Search among 9 crystals of four elements for a formation energy of -3.175 eV/atom, within 0.100 eV/atom. Each candidate is calculated separately with r2SCAN, using VASP 6.6.1.

The following table lists the mean atomic mass of the candidates, which is known beforehand.

| candidate | mean atomic mass (u) |
|---|---|
| CoCuAgSn (Pmmm) | 87.26 |
| Cd4Te2SeS (P4/mmm) | 101.98 |
| Al2GaSbAs2 (I-4m2) | 65.88 |
| Be3Pb3Se4S2 (P4mm) | 85.72 |
| Y2Sc5InN8 (Pm) | 39.34 |
| LaInAu2O4 (C2/m) | 88.96 |
| Ge6Te2SeS3 (C2/m) | 72.18 |
| LaMgAlO4 (Aem2) | 36.31 |
| ZrHf2NbO8 (R3m) | 55.76 |

For crystals of four elements, earlier results indicate that the formation energy is mostly higher where the mean atomic mass is higher. The choice of candidates follows this trend. Be3Pb3Se4S2 is calculated first and gives -0.372 eV/atom. To lower the result, Y2Sc5InN8 is taken next, with a lower mean atomic mass of 39.34 u. It gives -1.838 eV/atom. The last result is too high, so the next candidate has a lower mean atomic mass: LaMgAlO4, with 36.31 u. It gives -3.200 eV/atom. The result is within the tolerance, so this is the crystal that was looked for.